The target is a formation energy of -3.252 eV/atom, with a tolerance of 0.100 eV/atom, among 9 crystals that contain aluminium. Each candidate is calculated separately with r2SCAN in VASP. Earlier calculations already provide the volume per atom of all candidates:

```
candidate	structure	volume per atom (Å³)
Al2GeSe	I-42d	23.644
La2YAlO6	R-3	13.040
Al2InSb2As	Imm2	28.955
Ta3Nb3Al2	Pmm2	17.404
Al3In3As2N4	P3m1	16.789
AlGaInSb3	Cc	31.048
Al4As3P	I-42m	22.236
Ta6AlGeC4	P-6m2	13.181
TiTaAl5W	P4/mmm	15.746
```

In earlier results for crystals that contain aluminium, the volume per atom and the formation energy mostly rise together. A larger volume per atom therefore points to a higher formation energy, and that guides the choice.

Starting with AlGaInSb3, the calculated formation energy is -0.238 eV/atom. The last result lies above the target. Going to a smaller volume per atom, the choice is Al3In3As2N4 with 16.789 Å³, giving -0.403 eV/atom. The result is above the target, so I moved to a crystal with a smaller volume per atom, namely La2YAlO6 at 13.040 Å³. It gives -3.684 eV/atom. A linear estimate from the last two points places the target near a volume per atom of 13.534 Å³. The nearest candidate left is Ta6AlGeC4 (13.181 Å³), which gives -0.619 eV/atom. The closest we got was -3.684 eV/atom for La2YAlO6. Based on the computed values and the rule the search followed, the volume per atom we are looking for should lie between 13.040 Å³ and 13.181 Å³. There is no untried candidate in that range, so the search stops here.